A crystal with a transverse speed of sound of 2.831 km/s, within 0.060 km/s, is sought among 13 crystals that contain selenium. One candidate at a time is calculated with PBEsol in VASP.

The table gives the known mean atomic mass for every candidate.

| candidate | structure | mean atomic mass (u) |
|---|---|---|
| ZnHg3Se4 | P-43m | 123 |
| GePbSeS | R3m | 98 |
| Mg2Zn3SeS4 | I-4m2 | 45 |
| Be2SeS | I-42d | 32 |
| Zn3Te2Se | Imm2 | 88 |
| Pb4Te3Se | Pm-3m | 161 |
| Mg2SnSe3 | Immm | 67 |
| Na8SeO3 | Pm-3m | 26 |
| NaAlSe2 | I-42d | 52 |
| La4SeSO4 | C2/m | 73 |
| TaAu3Te2Se2 | Cmm2 | 148 |
| Zn3Be3TeSe3S2 | P31m | 54 |
| In2SeS | Pmn2_1 | 85 |

For crystals that contain selenium, earlier results link the mean atomic mass to the transverse speed of sound. Those with a higher mean atomic mass mostly have a lower transverse speed of sound. The search makes use of this trend.

1. For In2SeS, the first candidate, the transverse speed of sound is 1.849 km/s.
2. The value lies below the target. The next choice is Na8SeO3, with a lower mean atomic mass of 26 u. It gives 2.854 km/s.

This value is within the tolerance. The search ends with this crystal, after two runs.